This search looks for the share of O replaced by S that gives Si2SnO6 (C2) a lattice parameter a of 10.15 Å, within 0.08 Å. All runs use PBEsol in VASP 6.6.1. Runs can only be done at the following settings: 0, 50, 83.3 and 100 %.

Our first run is at 0 %, with a result of 9.20 Å. With the first run at one end of the range and its value too low, the remaining choices all lie on one side. Running 83.3 % gives 10.74 Å.

A linear estimate based on the last two runs lands at about 51 %. The run at the nearest setting, 50 %, gives 10.12 Å. This is close enough to the target of 10.15 Å, which ends the search after three runs.